This section looks for the biaxial strain in the (0001) plane that gives Ir (hcp) a Fermi velocity of 5.50 ×10⁵ m/s, allowing a tolerance of 0.02 ×10⁵ m/s. The calculations were carried out with PBE in GPAW. In practice, runs were possible at the following settings and no others: -3, -2, -1 and 0 %.

At 0 %, the first calculation gives 5.28 ×10⁵ m/s. The first run used the setting at one end of the available range, and the value it gave was too low. This meant that only the settings on one side of it were left to try, so the next run used -2 %, which gave 5.63 ×10⁵ m/s. A linear estimate from the last two runs puts the target at roughly -1.3 %, so the next run was at -1 %, the closest setting available. It gives 5.49 ×10⁵ m/s. This is within the tolerance, so the search ended here.